Goal: among 14 crystals of three elements, find one whose band gap is 4.3 eV within 0.2 eV. Method: PBE calculations in Quantum ESPRESSO, one candidate after another. The structures used here are not relaxed with the same method. They were relaxed earlier with PBEsol. The following table shows each candidate with its known mean atomic mass.

| candidate | structure | mean atomic mass (u) |
|---|---|---|
| CuBiO2 | P4mm | 76.1 |
| NaAgCl2 | P4/mmm | 50.4 |
| SrPd2Ge2 | I4/mmm | 89.1 |
| BeSO4 | I-4 | 17.5 |
| Zr3CN | R3m | 59.9 |
| InTlBi2 | P3m1 | 184.3 |
| GaInN2 | Pm | 53.1 |
| CdSO4 | I-4 | 34.7 |
| ZrHfO4 | P-4m2 | 55.6 |
| Sc4N3F3 | C2 | 27.9 |
| ZrTi2N3 | Cmmm | 38.2 |
| Y2In5N7 | R-3m | 60.7 |
| YAlO3 | R3 | 32.8 |
| Na2SnSe3 | P-1 | 66.9 |

The choice is guided by earlier results for crystals of three elements. In these, the crystals with a higher mean atomic mass mostly have a smaller band gap.

Candidate 1 is Zr3CN, with a calculated band gap of 0.0 eV. The result is below the target. The next choice is a crystal with a lower mean atomic mass: BeSO4, at 17.5 u. It gives 7.1 eV. Linear estimate from the last two results: mean atomic mass about 34.2 u. The nearest remaining candidate, CdSO4 at 34.7 u, gives 3.7 eV. From the last two results, a straight line points to a mean atomic mass near 31.7 u. YAlO3 is nearest among those left, with 32.8 u, and gives 4.2 eV. The value is within the tolerance. This crystal is therefore the one sought, and the search ends after four runs.